**SiSnPbC (P3m1): adjusting the pressure to reach a given lattice parameter a**

Using VASP 6.6.1 and rev-vdW-DF2, we look for the pressure at which the calculated lattice parameter a of SiSnPbC (P3m1) equals 3.1976 Å, allowing a deviation of 0.0040 Å. Only 0, 2, 4 and 8 GPa are available as settings for the runs, and any answer must be chosen from among them.

At 0 GPa, where we start, the calculation gives 3.2829 Å. Our current result is too high, and we know that pressure usually shortens the lattice parameters. This tells us which side of the range to search, and the next run, with 4 GPa, gives 3.2371 Å. A straight line through the last two runs reaches the target at about 7.4 GPa. The nearest available setting is 8 GPa, and it gives 3.2003 Å. This result is within the tolerance, which completes the search.